## Searching crystals that contain tellurium for a target band gap

I look among 8 crystals that contain tellurium for one with a band gap of 1.72 eV within 0.03 eV, calculating each candidate in turn with revPBE+D3(BJ) in Quantum ESPRESSO. The crystal structures had been relaxed with r2SCAN before these calculations. For all candidates, the mean atomic mass is known in advance:

| candidate | structure | mean atomic mass (u) |
|---|---|---|
| MgZn2CdTe2Se2 | Cmm2 | 85 |
| Cd10Te8SeS | Pm | 113 |
| Cd5Te4S | R3m | 110 |
| Mg3TeSeS | P3m1 | 52 |
| Zn3TeSeS | P3m1 | 72 |
| Zn2CdHgTe2Se2 | Cmm2 | 107 |
| CdTe | zinc blende | 120 |
| Hg3TeSeS | P3m1 | 140 |

I chose candidates with this in mind: among crystals that contain tellurium, earlier results show that the band gap is mostly smaller where the mean atomic mass is higher.

The first candidate is Hg3TeSeS, with a band gap of 0.00 eV.

Since the value is below the target, I choose Mg3TeSeS, whose mean atomic mass is lower at 52 u. Its result is 1.72 eV.

So this crystal is the one I was looking for, found after two runs.